This section looks for the pressure at which the band gap of SrSnS3 (R3m) comes to 0.43 eV (to within 0.01 eV). The calculations use rev-vdW-DF2 in Quantum ESPRESSO. The choice of settings is limited to 0, 1.5, 3, 4.5 and 6 GPa, and no further values can be calculated.

A first calculation at 0 GPa yields 0.32 eV.

With the first run already at an end of the range and its value too low, there was just one direction left to go. Moving that way to 1.5 GPa gave 0.34 eV.

That was a move in the right direction, though not a large enough one. Going further, to 4.5 GPa, gives 0.40 eV.

A linear estimate from the last two runs puts the target at roughly 6.0 GPa. We therefore run at 6 GPa, the closest available setting, and obtain 0.43 eV.

The result falls within the tolerance, so no further runs are needed. In all, four runs were made.